At which pressure does the volume per atom of BaSnO3 (R-3) reach 14.499 Å³, within 0.100 Å³? We answer this with calculations using HSE06 in VASP. The calculations can be done only at 0, 5, 10, 15 and 20 GPa.

The first setting tried is 0 GPa. It yields 16.136 Å³. The last result was too high. The next step follows from the fact that pressure lowers the volume per atom. We therefore try 5 GPa. The run gives 15.419 Å³. The last two runs give a linear estimate of about 11.4 GPa. The nearest available setting is 10 GPa. There we get 14.816 Å³. We moved toward the target but did not reach it. We continue to 15 GPa. This gives 14.264 Å³. The settings 10 GPa and 15 GPa are neighbours. The target of 14.499 Å³ lies between their results. Neither result is within the tolerance. The closer one is 15 GPa, with 14.264 Å³. A straight line between the two results reaches 14.499 Å³ at about 12.9 GPa.